Search for a target ionisation energy among films that contain aluminium

Which of 12 films that contain aluminium has an ionisation energy of 7.3 eV, within 0.1 eV? To answer this, the ionisation energy is computed for each candidate in turn, with LDA in VASP.

For each candidate, the band gap has been determined in earlier calculations:

| candidate | crystal structure | film | band gap (eV) |
|---|---|---|---|
| YSc2AlN4(11-20) | R3m | 7.9 Å | 0.5 |
| AlGa4As3P2(11-20) | R3m | 5.9 Å | 0.2 |
| Al3InO6(0001) | – | 9 Å, In at the surface | 1.9 |
| AlGaPN(11-20) | P3m1 | 8.6 Å | 1.2 |
| GaAlN2(11-20) | P3m1 | 4.7 Å | 1.6 |
| NbAlO4(010) | Cmmm | 9.7 Å | 1.4 |
| AlInO3(11-20) | R3c | 7.7 Å | 1.8 |
| AlInAsP(11-20) | R3m | 4.1 Å | 1.7 |
| Al2In3AsP4(11-20) | R3m | 4.0 Å | 1.8 |
| AlGaO3(11-20) | R3c | 7.3 Å | 2.3 |
| Al5SbAs3P(11-20) | R3m | 8.1 Å | 0.9 |
| AlGa3O6(100) | – | 12 Å, Al at the surface | 2.7 |

For films that contain aluminium, a larger band gap has in earlier results usually been accompanied by a higher ionisation energy. The next candidate was selected accordingly. For the first candidate, AlInAsP(11-20), the ionisation energy comes out as 5.7 eV. The value falls short of the target. The next candidate therefore has a larger band gap: AlGaO3(11-20), at 2.3 eV, which gives 7.3 eV. As the result lies within the tolerance, the search ended with this crystal.